This memo describes a search among 12 films with (100) faces that contain oxygen for a crystal whose electron affinity is 4.718 eV, within 0.100 eV. Each candidate is calculated in turn with PBE in the unnamed code.

From earlier calculations, the band gap is already known for each candidate. The values are as follows.

| candidate | crystal structure | film | band gap (eV) |
|---|---|---|---|
| SiGeO4(100) | Cmmm | 15.3 Å | 2.52 |
| Rb2SnO2(100) | P2_12_12_1 | 5.9 Å | 1.90 |
| TaVO5(100) | Pmn2_1 | 3.8 Å | 2.23 |
| Zn2CdO3(100) | Cmc2_1 | 5.1 Å | 1.49 |
| AlGaO3(100) | C2/m | 17.9 Å | 3.09 |
| ScPO4(100) | I-4 | 14.3 Å | 2.74 |
| Mg2SnO4(100) | Pbam | 5.2 Å | 2.04 |
| VMnO4(100) | Pmn2_1 | 5.7 Å | 0.38 |
| InHO2(100) | Pmn2_1 | 10.0 Å | 1.53 |
| LaClO(100) | P4/nmm | 12.4 Å | 4.07 |
| HfTiO4(100) | C2/m | 5.1 Å | 2.84 |
| MgZn3Cd2O6(100) | C2 | 10.1 Å | 1.03 |

For films with (100) faces that contain oxygen, earlier results indicate that the electron affinity is mostly smaller where the band gap is larger. The choice of candidates follows this trend.

1. First, VMnO4(100) is calculated, giving 5.444 eV.
2. That is too high. A candidate with a larger band gap is needed, so MgZn3Cd2O6(100) (1.03 eV) comes next and gives 4.686 eV.

With this result, the search for a crystal near 4.718 eV is complete.